Crystals of two elements: selection by minimum direct gap

The search covers 11 crystals of two elements, with the goal of a minimum direct gap of 0.64 eV to within 0.10 eV. Candidates are calculated one by one with optB88-vdW as implemented in CP2K 2026.2. The table below lists the formation energy of each candidate, taken from earlier calculations.

\begin{tabular}{lrr}
\hline
candidate & structure & formation energy (eV/atom) \\
\hline
LiCl & I4/mmm & -2.0264 \\
SiS2 & Ibam & -0.7793 \\
WSe2 & P6\_3/mmc & -0.5361 \\
WSe2 & P6\_3mc & -0.5360 \\
B6As & R-3m & -0.1668 \\
Si7Ge & P-43m & 0.0131 \\
BN & Fmm2 & -1.4361 \\
ZrI4 & P2/c & -1.3866 \\
WSe2 & R3m & -0.5386 \\
HgCl & I4/mmm & -0.6966 \\
ZrCl4 & P2/c & -2.1159 \\
\hline
\end{tabular}

For crystals of two elements, earlier results show a general trend: where the formation energy is higher, the minimum direct gap is mostly smaller. This trend guides the choice.

The calculation for HgCl, the first candidate, gives 2.59 eV. This is too high, so the next candidate should have a higher formation energy: Si7Ge, with 0.0131 eV/atom. It gives 0.59 eV. That result is within the tolerance, so this is the crystal that was sought.